For B3AsP2 (I-4m2), the maximum zone-centre phonon frequency without LO shift should reach 600.7 cm⁻¹, give or take 0.6 cm⁻¹. The setting varied is the strain along [100] under uniaxial stress, and each run uses MACE-MPA-0+D3(BJ) in MACE. Runs are available only at the following settings: -1, -0.5, 0, +0.5 and +1 %.

The first calculation is done at 0 % and comes out at 599.3 cm⁻¹. Too low so far. To find out which way to move, a second run is done at −1 %, with a result of 605.7 cm⁻¹. The target sits between what −1 % and 0 % give, so the run at −0.5 % comes next and yields 602.4 cm⁻¹. Between −0.5 % and 0 % there is no available setting, and neither of them comes within the tolerance of the target. The target, 600.7 cm⁻¹, still lies between their two results. The closer of the pair is 0 %, at 599.3 cm⁻¹, and a straight-line estimate places the target at about −0.23 %.